This entry looks for the biaxial strain in its plane at which ZrHfNbSe6 (single layer) has a mean nearest-neighbour distance of 2.6516 Å, within 0.0007 Å. The runs use PBE in VASP. Only -0.75, 0, +0.75 and +1.5 % can be used as settings.

First run: 2.6564 Å at +1.5 %. The value so far is too high. It is known that stretching a crystal usually moves its atoms apart. The next setting is therefore 0 %. It gives 2.6467 Å.

By a straight line through the last two results, the target lies at about +0.76 %. +0.75 % is the nearest setting that can be used. It gives 2.6515 Å. This lies close enough to the target of 2.6516 Å. The search stops after three runs.